Using PBEsol in VASP 6.6.1, we look for the share of Br replaced by Cl that brings the volume per atom of Cs2GeSnBr6 (P4/mmm) to 30.910 Å³, allowing a tolerance of 0.200 Å³. No settings other than 0, 33.3, 50, 83.3 and 100 % were considered in the runs.

Starting at 0 %, the result is 35.575 Å³. With the extreme setting already giving too high a value, the search can only proceed in one direction. The next run therefore uses 33.3 %, and the value it gives is 34.152 Å³. The change was in the right direction but too small, so we go on to 50 % and obtain 33.141 Å³.

Fitting a straight line to the last two results gives an estimate of about 87 %. The nearest available choice is 83.3 %, where the calculation returns 31.637 Å³. A straight line through the last two runs reaches the target at about 99 %. The nearest available setting is 100 %, which gives 30.987 Å³. That result is close enough to the target, so no further runs are needed. In total the search took five runs.